Which of 11 crystals that contain boron has a formation energy of -1.3300 eV/atom, to within 0.0300 eV/atom? I answer it with MACE-MPA-0 in MACE, one candidate after another. Earlier calculations give the mean nearest-neighbour distance for each candidate, listed below.

| candidate | mean nearest-neighbour distance (Å) |
|---|---|
| AlGaBP3 (C222_1) | 2.1418 |
| InB5Sb4N2 (P3m1) | 1.9885 |
| Mn3W3B4 (Amm2) | 2.0998 |
| AlB2Sb2P (P3m1) | 2.3032 |
| AgPbBO4 (I-4) | 1.6979 |
| LaB5C (P4mm) | 1.8325 |
| CrWMo2B16 (P-1) | 1.8703 |
| LiB (NiAs type) | 1.9976 |
| AlB5As2P4 (Cm) | 2.0165 |
| Cr3B4 (Immm) | 1.9193 |
| GdB6 (Pm-3m) | 1.8383 |

The choice follows a trend from earlier results for crystals that contain boron: a larger mean nearest-neighbour distance mostly comes with a higher formation energy.

1. The first candidate is AlGaBP3, with a formation energy of -0.3113 eV/atom.
2. That is too high, so I take a crystal with a smaller mean nearest-neighbour distance next: AgPbBO4, whose mean nearest-neighbour distance is 1.6979 Å. It gives -1.3104 eV/atom.

That is within the tolerance, so this is the crystal the search was for.